Matching a required maximum zone-centre phonon frequency without LO shift within a set of crystals that contain palladium

This record covers a search among 15 crystals that contain palladium for a maximum zone-centre phonon frequency without LO shift of 207 cm⁻¹ within 5 cm⁻¹. The maximum zone-centre phonon frequency without LO shift of each candidate was calculated individually, using EAM in LAMMPS.

The mean atomic mass of each candidate was already known and is listed below.

```
candidate    structure  mean atomic mass (u)
Ag3Au2Pd3         P4mm                129.60
FeNi2Pd         P4/mmm                 69.91
Fe2CoNi4Pd        C2/m                 63.98
Fe4Co5Pd          Cmmm                 62.45
Co10NiPd5           Pm                 73.76
Co4NiPd3          Amm2                 76.71
Fe3CoNi7Pd        Pmm2                 61.98
Ta8Pd           I4/mmm                172.67
Fe3CoNiPd           Cm                 65.26
Fe2PdPt           Pmm2                103.30
Co3Pd       Cu3Au type                 70.80
Ni3Pd             R-3m                 70.62
CoNiPdPt          Pmmm                104.78
Fe2PdPt         P4/mmm                103.30
Fe2PdPt           P3m1                103.30
```

Among crystals that contain palladium, earlier data showed mean atomic mass and maximum zone-centre phonon frequency without LO shift mostly moving in opposite directions: a higher mean atomic mass usually meant a lower maximum zone-centre phonon frequency without LO shift. Candidates were picked accordingly.

The first candidate was FeNi2Pd, with a maximum zone-centre phonon frequency without LO shift of 269 cm⁻¹. Too high. The next candidate, CoNiPdPt, had a higher mean atomic mass (104.78 u) and gave 258 cm⁻¹. Since the value exceeded the target, Ag3Au2Pd3 was chosen for its higher mean atomic mass of 129.60 u. The result was 182 cm⁻¹. The search was closed after three runs with no crystal found. The guiding rule and the results placed the required mean atomic mass between 104.78 u and 129.60 u. No remaining candidate had a mean atomic mass in that interval. The nearest value recorded was 182 cm⁻¹, for Ag3Au2Pd3.